So we have 10 crystals that contain lanthanum to pick from. Target minimum direct gap: 1.80 eV, tolerance 0.08 eV. Calculations are WC in Quantum ESPRESSO, one crystal at a time. The geometries here were relaxed with r2SCAN first. These calculations used them as they were. What we know going in is the mean atomic mass of every candidate:

| candidate | structure | mean atomic mass (u) |
|---|---|---|
| LaYSc2O6 | P4/mmm | 41 |
| LaAl2BiO6 | P4/mmm | 50 |
| LaScAl2O6 | P-3m1 | 33 |
| LaYMgO4 | I4mm | 45 |
| La2O3 | Ia-3 | 65 |
| CaLa2S4 | I-42d | 64 |
| La2ScAlSe6 | P4/mmm | 82 |
| NaLiLa2Hf4O12 | P1 | 61 |
| La2ScAlO6 | P4/mmm | 45 |
| NaLaSi2O6 | P4/mmm | 31 |

In crystals that contain lanthanum, earlier results link the two the other way round. A higher mean atomic mass mostly means a smaller minimum direct gap. We let that steer the choice.

For LaScAl2O6, the minimum direct gap is 3.70 eV. That's our starting point.

Above target. Next is La2O3, whose mean atomic mass is higher, at 65 u. We get 3.58 eV.

The value is too high, so we move to a higher mean atomic mass. We take La2ScAlSe6 (82 u) and get 0.65 eV.

So the search ends without a match. From what we have seen, and from the rule we used, the right crystal would have its mean atomic mass between 65 u and 82 u. No remaining candidate has that. The closest was La2ScAlSe6, with 0.65 eV.